Which biaxial strain in the (100) plane brings ZrTiSn2Te8 (P2/m) to the wanted volume per atom?

We calculate the volume per atom of ZrTiSn2Te8 (P2/m) with LDA in CP2K 2026.2 at several values of the biaxial strain in the (100) plane, and stop when it reaches 29.67 Å³ within 0.06 Å³. We restrict the search to -0.8, 0, +0.8 and +1.6 %, since the setup allows runs at these settings only.

The first result is 29.48 Å³, at 0 %.

The last run leaves the value too low. It is known that stretching a crystal usually gives it more volume. Accordingly, the next run takes +0.8 %, giving 29.79 Å³. No setting meets the tolerance. The neighbouring settings 0 % and +0.8 % bracket 29.67 Å³, and +0.8 % comes closest with 29.79 Å³. Interpolating linearly between them puts the target at about +0.49 %.